This search looks for the biaxial strain in the (001) plane at which the density of Bi3SbTe3Se3 (Cm) comes to 6.75 g/cm³, within 0.01 g/cm³. Each run uses r2SCAN in VASP. Only the values 0, +1, +2 and +3 % can be sampled in the calculations.

The search begins at 0 %, which gives 6.94 g/cm³. The last value was too high. It is known that stretching a crystal usually lowers its density. This points to +1 % as the next setting. The run gave 6.84 g/cm³. From a straight line through the last two points, the target lies at about +1.9 %. The run at +2 % gives 6.75 g/cm³. The result is within the tolerance, so the search stops. In total we made three runs.